For WMo3S8 (Imm2), the share of S replaced by Se was varied to bring the lattice parameter c to 5.7197 Å, within 0.0100 Å. Each run was an r2SCAN+D3(BJ) calculation in VASP 6.6.1. Calculations could be done only for the settings 0, 12.5, 50, 75 and 100 %, and no values between or beyond these were available.

The first run, at 50 %, gave 5.5913 Å. The value was below the target. Since one run could not show the direction, a second run was made at 0 %, which gave 5.4901 Å.

Since the last step went in the wrong direction, the next run was made on the other side, at 75 %, and gave 5.6572 Å. The direction was right but the step was too small. A run further on, at 100 %, gave 5.7196 Å. Since this lay within the tolerance, no further runs were needed, and four runs had been made in total.